The biaxial strain in the (0001) plane is sought at which the minimum direct gap of Na3I2Cl (P-3m1) comes to 3.02 eV, to within 0.01 eV. Runs use LDA with Elk. The crystal structures were relaxed beforehand with PBE. Calculations are available only at -1.5, 0, +1.5 and +3 %.

The search begins at 0 % with a result of 2.96 eV. Too low so far. A second run at -1.5 % fixes the direction and gives 2.90 eV.

Drawing a straight line through the last two runs puts the target near +1.5 %. The closest available setting is +1.5 %, which gives 3.01 eV. This is within the tolerance of the target, and the search ends after three runs.